Among 10 crystals that contain platinum, we search for a mean nearest-neighbour distance of 2.76 Å, with a tolerance of 0.02 Å. The mean nearest-neighbour distance is calculated for one candidate after another, with MACE-MPA-0 in MACE 0.3.16. For each candidate, the mean atomic mass is known in advance. The values are listed here.

```
candidate           mean atomic mass (u)
Al2CoPt (P3m1)                      77.0
Zr2NiPtSn2 (R3m)                   112.3
CuPt3 (Cu3Au type)                 162.2
PtRu5 (Pmmn)                       116.7
Hf2CoPt3Si4 (C222)                 111.3
CoNi6PtSi8 (Pm)                     51.9
K2PtH6 (Fm-3m)                      31.0
PdPtW (Imm2)                       161.8
Pt2Si (Pnma)                       139.4
Ni5PtSi4Ge2 (Pm)                    62.2
```

Among crystals that contain platinum, a higher mean atomic mass mostly goes with a larger mean nearest-neighbour distance. This is known from earlier results. It guided my choice.

1. Our first candidate is Hf2CoPt3Si4, with a calculated mean nearest-neighbour distance of 2.44 Å.
2. The value is too low, so the next crystal needs a higher mean atomic mass. We try CuPt3 (162.2 u) and get 2.75 Å.

That matches the target of 2.76 Å within the tolerance. The search ends with this crystal.